Target: a band gap of 0.9 eV for CdSe (zinc blende), within 0.1 eV. Setting varied: share of Se replaced by S. Method: LDA (VWN) in FLEUR MaX-R8.1. Before these calculations, all structures had been relaxed with PBEsol. The data set covers 0, 25, 50, 75 and 100 % and no other settings.

Run 1 is at 0 %. The result is 0.3 eV. The first run used a setting at one end of the range. Its result was too low. Only settings on one side are left. The next run uses 50 % and gives 0.5 eV. Moving further in the same direction, we run at 75 %. This gives 0.7 eV. The last step went the right way but not far enough. The next run is at 100 %, further on. It gives 0.9 eV. This matches the target of 0.9 eV within the tolerance. The search stops after four runs.